## Search among films that contain silicon for a given electron affinity

Which of 9 films that contain silicon has an electron affinity of 2.2 eV, within 0.1 eV? The electron affinity is calculated with MS2 in GPAW, one candidate at a time. Structural relaxation preceded these calculations and used PBEsol.

Each candidate's band gap, as found in earlier calculations, appears in the table below.

| candidate | crystal structure | film | band gap (eV) |
|---|---|---|---|
| SiGe3(11-20) | P3m1 | 5.9 Å, H-capped | 2.361 |
| SiO2(100) | rutile | 10.5 Å | 5.262 |
| SiGe(11-20) | R-3m | 7.9 Å, H-capped | 1.578 |
| Cs2SiF6(110) | Fm-3m | 9.4 Å | 7.015 |
| Si2GeC(11-20) | P3m1 | 6.8 Å | 0.276 |
| SiC(11-20) | wurtzite | 9.2 Å, H-capped | 3.194 |
| CsRbSiI5Br(010) | Imm2 | 4.0 Å | 1.490 |
| Si3Ge(11-20) | R3m | 7.8 Å, H-capped | 1.647 |
| Si4GeC(11-20) | P3m1 | 3.6 Å | 0.720 |

For films that contain silicon, earlier results link a larger band gap to a smaller electron affinity in most cases. The choice of the next candidate follows this trend.

First comes SiGe(11-20). Its electron affinity is 3.3 eV. The result is too high. A crystal with a larger band gap follows, SiC(11-20) at 3.194 eV, and gives 2.1 eV. This is the crystal that was looked for, and the search stops here.